To find the strain along [100] under uniaxial stress at which the minimum direct gap of Ge4Sn4TeSe7 (Pm) is 0.74 eV, within 0.01 eV, I ran a series of calculations with rVV10 in VASP 6.6.1. I should add that I can only run the calculations at 0, +1, +2 and +3 % and at nothing in between.

The first run, at 0 %, gave 0.69 eV. Because the run at the end of the range already gave too low a value, the remaining candidates all lay on one side of it. Of those, +1 % was next, and it gave 0.73 eV. Since this lies within the tolerance, the search was complete after two runs.